The question addressed is which biaxial strain in the (0001) plane brings the minimum optical phonon frequency of Sc2InN3 (P-3m1) to 121.0 cm⁻¹, within 0.5 cm⁻¹. Answers are obtained from r2SCAN+D3(BJ) calculations carried out in the unnamed code. Within this study, a crystal can be evaluated at 0, +1, +2 and +3 % only.

The search begins at 0 %, where the result is 127.2 cm⁻¹. The first run lay at the limit of the available settings, and its value is too high. Of the settings left, +2 % is taken next. The result is 121.0 cm⁻¹. This is within the tolerance around the target, and no further runs are needed. The search required two runs in total.